## Finding the share of Si replaced by Ge that gives Si (diamond) a chosen bulk modulus

The aim is to find the share of Si replaced by Ge at which Si (diamond) has a bulk modulus of 76.38 GPa, within 1.00 GPa. The runs use LDA in CP2K. Calculations are available only at 0, 12.5, 62.5, 87.5 and 100 %.

The first run is made at 100 %. The result is 72.32 GPa.

A result that is too low at an extreme setting leaves settings on one side only. The search therefore continued with 62.5 %. This run gave 82.56 GPa.

A straight line through the last two runs reaches the target at about 85 %. The nearest available setting is 87.5 %. It gives 75.92 GPa.

The result lies within the tolerance. No further runs were needed.